On the pressure required for a chosen volume per atom in K2S (antifluorite)

The aim is to find the pressure that brings the volume per atom of K2S (antifluorite) to 28.367 Å³ with a tolerance of 0.300 Å³. Calculations are carried out at the PBEsol level in VASP. No settings other than 0, 2, 4, 6 and 8 GPa were included in the calculations.

Starting at 0 GPa, we obtain 33.001 Å³. The present value is too high. Because pressure lowers the volume per atom, the appropriate next setting is 4 GPa, and this yields 28.565 Å³. Agreement with 28.367 Å³ is thus achieved within the tolerance, concluding the search after two runs.